The question is which of 10 crystals of space group P3m1 reaches a bulk modulus of 91 GPa, to within 6 GPa. Each candidate is calculated in turn using PET-OMat-S in UPET 0.3.1.

The table below lists the volume per atom of every candidate, taken from earlier calculations.

```
candidate,volume per atom (Å³)
TaNbMoP3,15.51
Al3SbAsP,24.67
Al4Ni3Cu2Ir,13.92
TiCrN,10.94
HfCrN2,12.76
Si4Ge5Sn2C,22.28
NiPd2IrSi2,14.36
CoNi2W2Si4,14.17
Al2BiAs,28.27
Mg2Cd4SeS5,25.75
```

For crystals of space group P3m1, earlier results show that a larger volume per atom mostly goes with a lower bulk modulus, and the choice of candidates followed this trend. Starting with TaNbMoP3, the calculated bulk modulus is 195 GPa. Because this is too high, we move to a larger volume per atom and calculate Mg2Cd4SeS5, whose volume per atom is 25.75 Å³. This gives 52 GPa. From a straight line through the last two results, the target should lie at a volume per atom of about 22.96 Å³. Si4Ge5Sn2C, at 22.28 Å³, is the nearest of those left and gives 64 GPa. We stopped after three runs because no untried candidate has a volume per atom between 15.51 Å³ and 22.28 Å³. According to the results and the search rule, this is the range where the wanted crystal should lie. Among the computed crystals, Si4Ge5Sn2C was closest, at 64 GPa.